We look among 15 crystals of space group R3m for one whose mean nearest-neighbour distance is 2.5906 Å, to within 0.0300 Å. Each candidate is calculated separately with LDA in GPAW. For each candidate we already have the mean atomic mass:

| candidate | mean atomic mass (u) |
|---|---|
| CdHgTeSe | 129.89 |
| GaBAsP | 46.61 |
| HfWSiC | 100.61 |
| BiSbTe2Se | 132.98 |
| GaInSb2 | 107.02 |
| CdPbSeS | 107.66 |
| SrZrO3 | 45.37 |
| GeS | 52.34 |
| BeGeBi2 | 124.90 |
| CdPbTeSe | 131.55 |
| GaInP2 | 61.62 |
| Cd2AsBr | 94.91 |
| BeGeSb2 | 81.29 |
| BeGeP2 | 35.90 |
| BeGeAs2 | 57.87 |

Earlier results on crystals of space group R3m link the two properties. Where the mean atomic mass is higher, the mean nearest-neighbour distance is mostly larger as well, and this guides which candidate to try.

First candidate: BiSbTe2Se. Its mean nearest-neighbour distance comes out at 2.9878 Å.

Too high, so we go to a lower mean atomic mass: BeGeSb2 (81.29 u), which gives 2.4608 Å.

Linear estimate from the last two results: a mean atomic mass of about 94.02 u. The closest remaining candidate is Cd2AsBr (94.91 u). Result: 2.5858 Å.

That fits, so the search stops with this crystal after three runs.